Value of the biaxial strain in the (0001) plane for a chosen minimum direct gap in KNbO3 (R3m)

The minimum direct gap of KNbO3 (R3m) should reach 2.97 eV, within 0.02 eV. The biaxial strain in the (0001) plane needed for this is found from PBEsol calculations in CP2K. Calculations are available only at the following settings: -2, -1, 0, +1 and +2 %.

The search begins at 0 %, with a result of 3.06 eV. The result lies above the target, and one run cannot show which way to move. The run at -2 % gives 2.80 eV.

A straight line through the last two runs reaches the target at about -0.7 %. The nearest available setting, -1 %, gives 2.97 eV. The value falls inside the tolerance around the target, 2.97 eV, and the search ends.